CaS (rock salt): adjusting shear strain between [110] and [001] to obtain a required band gap

At which shear strain between [110] and [001] does the band gap of CaS (rock salt) reach 2.26 eV, within 0.01 eV? This is determined here through PBE calculations in SIESTA. The admissible settings are limited to 0, +2.25, +4.5 and +6.75 %.

The first run, at +6.75 %, gives 2.19 eV. An extreme setting was used for the first run, and the resulting value fell short of the target. The remaining settings all lie on one side of it. Of these, +2.25 % came next and gave 2.33 eV. The straight line through the previous two results meets the target at about +4.5 %. Taking the nearest available setting, +4.5 %, the value obtained is 2.26 eV. With this result inside the tolerance, the search stops.